Finding the biaxial strain in the (010) plane at which GaCu4Ag2Sn (Amm2) reaches a target in-plane stress

The goal is an in-plane stress of -1.023 GPa for GaCu4Ag2Sn (Amm2), within 0.090 GPa, by adjusting the biaxial strain in the (010) plane. The runs below were done with MACE-MPA-0 in MACE. Only the following settings can be run: -2, -1, +1 and +2 %.

Starting at +2 %, the calculation gives 0.785 GPa.

Here it helps to recall that more stretching needs more tensile stress. The value is currently too high, so the next run uses -1 % and gives -0.487 GPa.

A linear estimate based on the last two runs suggests -2.3 %. The closest setting is -2 %, and the calculation there gives -0.992 GPa.

This result is close enough to -1.023 GPa, and the search ends after three runs.